### Screening crystals that contain gallium by effective hole mass

We have 10 crystals that contain gallium and want the one whose effective hole mass is 0.599 mₑ, give or take 0.040 mₑ. Using PBEsol in VASP 6.6.1, we compute the effective hole mass candidate by candidate. We start from known values. Earlier calculations give the following band gaps:

| candidate | band gap (eV) |
|---|---|
| Al2GaIn3As6 (P-4m2) | 0.4 |
| Al3Ga2As4P (I-4m2) | 1.1 |
| Sc3Ga5N8 (I-4m2) | 2.1 |
| AlGaS3 (Pmn2_1) | 1.4 |
| Al3Ga3As5N (P31m) | 0.6 |
| Al3GaH12 (R-3m) | 1.9 |
| AlGa3In4P8 (P3m1) | 0.8 |
| TaNbGa2O8 (I-42d) | 2.1 |
| Y6AlGaN8 (C2/m) | 0.4 |
| La2AlGaO6 (I4/m) | 3.5 |

We can use a trend from earlier results. For crystals that contain gallium, the effective hole mass is mostly larger where the band gap is larger.

First up is Al3Ga2As4P, with an effective hole mass of 0.193 mₑ. That is too low, so next we take a crystal with a larger band gap: Al3GaH12, whose band gap is 1.9 eV. It gives 0.601 mₑ. This is the crystal we were looking for, found after two runs.